The task is set for MoSiC2 (P3m1). At which biaxial strain in the (10-10) plane does its density come to 5.377 g/cm³, within 0.008 g/cm³? Calculations with LDA in VASP are used to answer this. Only the settings 0, +0.8, +1.6 and +2.4 % are available for runs.

The first run is made at 0 %. It gives 5.480 g/cm³. +1.6 % is chosen next. The reason is that the current value is too high and stretching a crystal usually lowers its density. The run at +1.6 % gives 5.381 g/cm³. The target of 5.377 g/cm³ is therefore reached within the tolerance. The search stops here.